## Which biaxial strain in the (0001) plane gives CdTe (wurtzite) the density we want

Goal: find the biaxial strain in the (0001) plane at which the density of CdTe (wurtzite) is 5.71 g/cm³, give or take 0.01 g/cm³. The calculations are done with Stillinger-Weber in LAMMPS. Only a fixed set of settings is available for runs, namely 0, +1, +2 and +3 %.

At 0 %, the first calculation gives 5.79 g/cm³. The value so far is too high. Since stretching a crystal usually lowers its density, the next setting to try is +1 %, and it gives 5.71 g/cm³. With that, the result is inside the tolerance and no further runs are needed.